Using PBEsol in the unnamed code, we calculate the density of states at the Fermi level of 9 films that contain tantalum one at a time until one reaches 1.036 states/eV per atom, within 0.040 states/eV per atom.

The following table gives the mean nearest-neighbour distance of every candidate, as found in earlier calculations.

```
candidate            crystal structure                     film  mean nearest-neighbour distance (Å)
TaNbN2(11-20)                    P-6m2                    8.9 Å                                 2.10
Ti2TaVSi4(010)                       –   10 Å, V at the surface                                 2.45
ScTaRu2(110)                   Heusler                   11.1 Å                                 2.64
TiTaSi2(010)                    Pmc2_1                    5.0 Å                                 2.48
HfTi2TaSi4(010)                      –  10 Å, Hf at the surface                                 2.48
Ta2Nb3Si5C10(11-20)                  –   8 Å, Ta at the surface                                 1.90
TaNbSe8(110)                      P422                   16.7 Å                                 2.50
Ta5Nb(100)                        P2/m                    8.5 Å                                 2.69
ZrTa(010)                         Cmmm                   14.3 Å                                 2.85
```

To decide which candidate to try, we rely on earlier results for films that contain tantalum, in which those with a larger mean nearest-neighbour distance mostly also have a higher density of states at the Fermi level.

The first candidate is Ta5Nb(100), whose density of states at the Fermi level comes out at 1.370 states/eV per atom. Since the result is above the target, we turn to a crystal with a smaller mean nearest-neighbour distance, namely TiTaSi2(010) (2.48 Å). It gives 1.048 states/eV per atom. The search is thus finished after two runs, since this crystal is the one we set out to find.